Using PET-OMat-S in UPET, we calculate the density of 11 crystals that contain copper one by one until we find a value within 0.4 g/cm³ of 10.0 g/cm³. Each candidate's mean atomic mass is known beforehand and appears in the table below.

```
candidate    structure  mean atomic mass (u)
CuSnTeSe           R3m                  97.2
CuSn            P4/nmm                  91.1
CoNiCuAgSn4       P2/m                  95.5
CuPtTe2         P4/mmm                 128.5
AlCuAg2           P3m1                  76.6
LiCu2Ge        Heusler                  51.7
CuAu2            P-3m1                 152.5
CoCuPdSn          Pmm2                  86.9
GaCuO2          Pna2_1                  41.3
Mg3Cu3P4         P-43m                  38.7
NiCu3Pt2Ir3       P31m                 135.1
```

For crystals that contain copper, previous results indicate that the density mostly rises with the mean atomic mass: a higher mean atomic mass tends to mean a higher density. The choice of candidate follows this trend.

We start with GaCuO2. It gives 5.6 g/cm³.

Too low. We move to a crystal with a higher mean atomic mass, namely CoCuPdSn (86.9 u), which gives 9.8 g/cm³.

That result is within the tolerance, so this crystal is the one sought.